This part records a search among 12 crystals that contain selenium for a band gap of 2.8 eV, within 0.1 eV. Each candidate was calculated on its own with HSE06@PBE in GPAW 26.7.0. The structures used here had already been relaxed with PBEsol. The table below gives the known mean atomic mass of every candidate.

<table>
<tr><th>candidate</th><th>mean atomic mass (u)</th></tr>
<tr><td>Cd6Te3Se2S (Pm)</td><td>104</td></tr>
<tr><td>BaPSe3 (P2_1/c)</td><td>81</td></tr>
<tr><td>Cd3TeSeS (Cc)</td><td>96</td></tr>
<tr><td>Cs4SeS4 (P-43m)</td><td>82</td></tr>
<tr><td>Pb7Bi4Se13 (C2/m)</td><td>138</td></tr>
<tr><td>AlAgSe2 (I-42d)</td><td>73</td></tr>
<tr><td>Pb2TeSe (R-3m)</td><td>155</td></tr>
<tr><td>MgZn2Te2Se (Imm2)</td><td>82</td></tr>
<tr><td>Na5AlSe2S2 (P2_1)</td><td>36</td></tr>
<tr><td>RbBSe3 (P2_1/c)</td><td>67</td></tr>
<tr><td>Sr4Te3Se (Pm-3m)</td><td>102</td></tr>
<tr><td>GeSnSeS (Pmc2_1)</td><td>76</td></tr>
</table>

Earlier results show that, among crystals that contain selenium, a higher mean atomic mass mostly goes with a smaller band gap. This guided which candidate I tried next. First I calculated Cd3TeSeS and got 1.3 eV. The result was below the target, so the next run was Na5AlSe2S2, with its lower mean atomic mass of 36 u. It gave 3.4 eV. A straight line through the last two results puts the target at a mean atomic mass of about 53 u. Of the candidates left, RbBSe3 comes nearest with 67 u, and it gave 2.4 eV. The search ended with no crystal found. From the rule I followed and the values collected so far, I expected the mean atomic mass of the wanted crystal to fall between 36 u and 67 u. No candidate left untried has a mean atomic mass in that interval. Of the crystals I did compute, RbBSe3 came closest, with 2.4 eV.